## Finding a target band gap among crystals of space group I4_1/amd

Calculations with revTPSS in VASP are used to identify which of 11 crystals of space group I4_1/amd reaches a band gap of 1.739 eV, within 0.200 eV, by taking the candidates one at a time.

The mean nearest-neighbour distance of every candidate is already known from earlier calculations, as the following table shows.

```
candidate,mean nearest-neighbour distance (Å)
TiS2,2.398
Sn,3.010
ThSiO4,1.770
In,3.030
HfSnO4,1.987
SnO2,2.073
TiO2,1.952
TiSe2,2.533
ThGeO4,1.868
Sb,3.082
HfSiO4,1.715
```

Since earlier results for crystals of space group I4_1/amd show that a larger mean nearest-neighbour distance mostly goes with a smaller band gap, the mean nearest-neighbour distance of each candidate serves as a guide in choosing which one to try. The first candidate is TiO2, and its band gap comes out as 2.112 eV. Because the last value is too high, the next candidate should have a larger mean nearest-neighbour distance. SnO2, at 2.073 Å, is chosen and yields 1.654 eV. Because this result meets the target of 1.739 eV within the tolerance, this crystal is the one the search was after.